The thickness of a film with (10-10) faces is sought at which the mean nearest-neighbour distance of Zn5Au (P-62m) comes to 2.562 Å (tolerance 0.004 Å). Method: r2SCAN in the unnamed plane-wave code. Runs are possible only at 4.1, 8.2, 12.4 and 16.5 Å.

Start at 8.2 Å, which gives 2.597 Å. Too high, and one run shows no direction, so a second run follows at 16.5 Å: 2.641 Å. Reversing direction, the run at 4.1 Å gives 2.559 Å. The result is close enough to 2.562 Å, so the search is complete after three runs.